Calculations with PBE in the unnamed plane-wave code are used to find, among 11 films that contain tellurium, a crystal with an ionisation energy of 4.7 eV, within 0.1 eV. The candidates are treated one at a time. The mean nearest-neighbour distance of each candidate is known from earlier calculations and is listed in the following table.

| candidate | crystal structure | film | mean nearest-neighbour distance (Å) |
|---|---|---|---|
| Cd2TeSe(11-20) | R3m | 4.5 Å | 2.655 |
| CdHgTeS(11-20) | R3m | 8.9 Å | 2.583 |
| Sn4PbTe2S3(11-20) | R3m | 4.3 Å | 2.746 |
| ZrGeTe4(110) | Cmc2_1 | 3.9 Å | 2.701 |
| SnPbTe2(010) | C2/m | 11.5 Å | 3.103 |
| CdPbTe2(10-10) | R-3m | 6.5 Å | 2.906 |
| Cd2HgTe2Se(010) | Imm2 | 4.6 Å | 2.710 |
| Sb2As2Te3S3(010) | C2/m | 4.0 Å | 2.469 |
| Na4MgTe2Cl2(100) | I4/mmm | 8.8 Å | 2.787 |
| Zn3Cd2Te2S3(11-20) | R3m | 4.2 Å | 2.412 |
| Zn2TeSe(11-20) | – | 8 Å, Te at the surface | 2.490 |

Earlier results for films that contain tellurium show that those with a larger mean nearest-neighbour distance mostly have a lower ionisation energy. This tendency guides the choice of candidates here. Starting with SnPbTe2(010), the calculated ionisation energy is 4.4 eV. Since the result falls short of the target, the next candidate is chosen with a smaller mean nearest-neighbour distance. This is Na4MgTe2Cl2(100), with a mean nearest-neighbour distance of 2.787 Å, and its calculation yields 4.3 eV. The result for Na4MgTe2Cl2(100) moved away from the target, contrary to the rule of thumb, which shows that the mean nearest-neighbour distance is not the only factor. To raise the result, a candidate with a smaller mean nearest-neighbour distance is selected, namely CdHgTeS(11-20) (2.583 Å). It yields 5.4 eV. Drawing a straight line through the two most recent results, the target corresponds to a mean nearest-neighbour distance of roughly 2.713 Å. Among the candidates left, Cd2HgTe2Se(010), with 2.710 Å, lies closest, and its calculation gives 5.3 eV. This value is too high, so a crystal with a larger mean nearest-neighbour distance is considered next: Sn4PbTe2S3(11-20), whose mean nearest-neighbour distance is 2.746 Å. It gives 4.7 eV. As this value is within the tolerance of the target, the search is concluded, and this crystal is the one sought.